# Choosing the biaxial strain in the (001) plane that gives FeNi3Pt (I4mm) a wanted density of states near the Fermi level

We look for the biaxial strain in the (001) plane at which FeNi3Pt (I4mm) has a density of states near the Fermi level of 1.357 states/eV per atom. A deviation of up to 0.009 states/eV per atom is accepted. The calculations use PBE in Quantum ESPRESSO 7.5. Calculations are available only at -2, -1, 0, +1 and +2 %.

A first calculation at 0 % yields 1.304 states/eV per atom.

This is too low. With one run, the right direction is unknown. The second run uses -2 %. Its result is 1.231 states/eV per atom.

Drawing a straight line through the last two results gives about +1.5 % for the target. The nearest setting available is +1 %. It yields 1.355 states/eV per atom.

The result falls inside the tolerance. The search is complete.